At which biaxial strain in the (001) plane does the density of MnFeNi5Pt (Pmm2) come to 10.40 g/cm³, within a tolerance of 0.01 g/cm³? Calculations with PBE, carried out in the unnamed code, are used to answer this. Runs were possible at -3, -2, -1 and 0 % only, and the discussion below is confined to these settings.

At -1 %, the initial calculation yields a value of 10.50 g/cm³. At 0 %, the calculation gives 10.40 g/cm³. This setting was selected because the preceding value was too high and because stretching a crystal usually lowers its density. As this value is within the tolerance of the target, the search is concluded, having required two runs in total.